The aim is to find, among 13 crystals of space group P3m1, one with a minimum optical phonon frequency of 44.00 cm⁻¹, within 4.00 cm⁻¹. Candidates are calculated one by one with PET-OMat-S in UPET.

From earlier calculations, the bulk modulus is known for every candidate:

```
candidate	bulk modulus (GPa)
YScInN3	162.2
Co5Ni2Pt3	208.8
Zn3Cd5SeS7	55.2
Ge7Pb	47.7
TiMoN	223.6
Ga5InP6	71.9
CdAg2Au	86.5
MgCd5Se4S2	46.9
Ni3PtSiGe	193.0
NiRhRu	239.0
HfWC	219.4
HfSi3Ge2C2	102.6
LaZnAuSb2	50.1
```

Among crystals of space group P3m1, a higher bulk modulus has mostly gone with a higher minimum optical phonon frequency in earlier results. The choice follows this trend.

Starting with Zn3Cd5SeS7 gives 22.66 cm⁻¹. Too low. Next comes HfSi3Ge2C2, with a higher bulk modulus of 102.6 GPa. Result: 58.95 cm⁻¹. A linear estimate from the last two results gives a bulk modulus of about 83.1 GPa. The closest remaining candidate is CdAg2Au, with 86.5 GPa. It gives 41.64 cm⁻¹. This crystal meets the target of 44.00 cm⁻¹, and the search ends after three runs.